## Searching crystals of space group Pm-3m for a given density

The task is to find, among 12 crystals of space group Pm-3m, one with a density of 3.57 g/cm³, within 0.10 g/cm³. Candidates are calculated one by one with LAK in VASP 6.6.1. For each candidate the mean atomic mass is available in advance:

```
candidate  mean atomic mass (u)
Ca3InO                    50.21
Ca3PbO                    68.69
Ca3SiN                    32.47
Ca3SnO                    50.99
Mg3PbS4                   51.04
Sc3TlC                    70.25
Sr3SnO                    79.51
Ti3NiSi8                  35.58
Mg3ZnO4                   25.29
Te                       127.60
Ba3InO                   108.56
Sr3InO                    78.74
```

Among crystals of space group Pm-3m, earlier results link the two properties. When the mean atomic mass is higher, the density is mostly higher. The choice follows this.

For Ca3SnO, the first candidate, the calculation gives 3.69 g/cm³. Too high. Next comes a crystal with a lower mean atomic mass, Ca3InO (50.21 u). Result: 3.52 g/cm³. This crystal matches the target 3.57 g/cm³. The search stops after two runs.